Search over the strain along [110] under uniaxial stress for a target mean nearest-neighbour distance of Ba2ZrTiO6 (P4/mmm)

The aim of this part was to find the strain along [110] under uniaxial stress at which the mean nearest-neighbour distance of Ba2ZrTiO6 (P4/mmm) reached 2.1692 Å, within 0.0004 Å. To answer this, calculations were run with PBEsol in Quantum ESPRESSO 7.5. Runs were possible only at the settings -1.5, -0.75, 0, +0.75 and +1.5 %, so the calculations were limited to these values.

At 0 %, the first calculation gave 2.1715 Å.

At this point the value was too high. From physics, stretching a crystal usually moves its atoms apart. Following this, −1.5 % was run next and gave 2.1674 Å.

A linear estimate based on the last two runs gave about −0.84 %. The run at the nearest available setting, −0.75 %, gave 2.1694 Å.

Since this lay within the tolerance, no further runs were needed, and three runs had been made in total.

For reference, the runs from this section were collected in the following table in the order they were made.

```
strain (%)  mean nearest-neighbour distance (Å)
0                                        2.1715
−1.5                                     2.1674
−0.75                                    2.1694
```